Using SevenNet-l3i5 in SevenNet, I searched for the biaxial strain in the (0001) plane at which V2InC (P6_3/mmc) has an in-plane stress of -3.986 GPa, with a tolerance of 0.800 GPa. For this part of the report, the only settings that could be modelled were -3, -1.5, +1.5 and +3 %.

At +3 %, the first calculation gives 6.259 GPa. It is known that more stretching needs more tensile stress. As the result up to this point was too high, this pointed towards +1.5 %, which gave 3.356 GPa. The value moved towards the target without reaching it, so -1.5 % was tried next and gives -4.007 GPa. The result is within the tolerance of the target, so the search finished after three runs. If the runs are interpolated, a value of exactly -3.986 GPa would occur at roughly -1.49 %.